Which of 11 crystals of space group I-4m2 attains a formation energy of −0.515 eV/atom, within a tolerance of 0.070 eV/atom? Candidates are calculated in turn, at the LDA level in VASP.

From earlier work, the volume per atom is available for each of the candidates, and is collected in the following table.

| candidate | volume per atom (Å³) |
|---|---|
| GaGeSbS4 | 19.904 |
| GaGeSbTe4 | 27.943 |
| GaGeSbSe4 | 22.787 |
| Ga2GeTe2Se2 | 23.302 |
| LiLaBi2O7 | 14.489 |
| ZrHfSiGeO8 | 10.993 |
| VWC | 11.442 |
| GeSb2Se4 | 24.924 |
| Ga2InAs3 | 23.819 |
| Cd4HgSeS4 | 24.836 |
| LaGa3Ag | 19.232 |

For crystals of space group I-4m2, previous results indicate that the formation energy tends to be higher when the volume per atom is larger. This tendency informs which candidate is tried. We begin with GaGeSbSe4, which gives −0.199 eV/atom. As the result exceeds the target, the next candidate should have a smaller volume per atom. LaGa3Ag, with 19.232 Å³, yields −0.562 eV/atom. This is the crystal that was looked for, and no further candidates need be examined.